### Thickness of a film with (0001) faces as a control parameter for the minimum direct gap of GeO2 (P3_121)

Calculations with LDA in the unnamed plane-wave code are used to find the thickness of a film with (0001) faces at which the minimum direct gap of GeO2 (P3_121) is 3.115 eV, within 0.020 eV. Only the settings 5.6, 7.5, 9.4 and 11.2 Å are accessible to the calculations.

The initial run is made at 5.6 Å and yields 2.212 eV.
The search began at an extreme of the available settings. The value obtained there was too low, which leaves only settings on one side. Of these, 7.5 Å is taken next and gives 2.979 eV.
The last step was in the correct direction but too small. A further step to 11.2 Å yields 3.103 eV.
With this result inside the tolerance, the search ends.

All runs discussed in this section are summarised in the table below, in the order of execution.

| thickness (Å) | minimum direct gap (eV) |
|---|---|
| 5.6 | 2.212 |
| 7.5 | 2.979 |
| 11.2 | 3.103 |